### Finding a target formation energy among crystals of three elements

Using r2SCAN+D3(BJ) in the unnamed code, we calculate the formation energy of candidates from a set of 12 crystals of three elements, one at a time, until one lies within 0.0800 eV/atom of −1.0655 eV/atom.

We start from the mean nearest-neighbour distance of each candidate, which earlier calculations provide. The table shows the values.

| candidate | mean nearest-neighbour distance (Å) |
|---|---|
| Bi2Sb4Te9 (Cm) | 3.0389 |
| Li5NCl2 (R-3m) | 2.1645 |
| TiWS4 (Imma) | 2.4083 |
| Nb2SO3 (Pm) | 2.1084 |
| In2SeS (P6_3mc) | 2.5822 |
| H16C11O2 (P-1) | 1.1510 |
| AlHO2 (Cmc2_1) | 1.4328 |
| Ga2SeS4 (C2/m) | 2.2870 |
| Ta2PdSe5 (Cmcm) | 2.5457 |
| Ni2PtSe6 (R-3) | 2.4009 |
| MgHgBi (half-Heusler) | 3.0029 |
| Ga2TeSe (R3m) | 2.4955 |

For crystals of three elements, earlier results suggest that the mean nearest-neighbour distance and the formation energy rise together: a larger mean nearest-neighbour distance mostly means a higher formation energy. The choice of candidate follows this rule.

First we calculate Bi2Sb4Te9 and get −0.1758 eV/atom. Too high. We pick TiWS4, whose mean nearest-neighbour distance is smaller at 2.4083 Å, and obtain −1.1004 eV/atom. That matches the target within the tolerance, and the search ends with this crystal.